The strain along [001] under uniaxial stress at which the mean nearest-neighbour distance of Ga2Se3 (Cc) attains 2.3892 Å, to within 0.0005 Å, is to be determined. For this purpose, calculations are carried out with r2SCAN using VASP. The settings open to calculation are restricted to -2, -1, 0, +1 and +2 %.

The starting point is 0 %, for which 2.3857 Å is found.

Because the current result is too low and stretching a crystal usually moves its atoms apart, the search proceeds to +2 %. The value found there is 2.3889 Å.

The tolerance is thereby met, and no further runs are needed.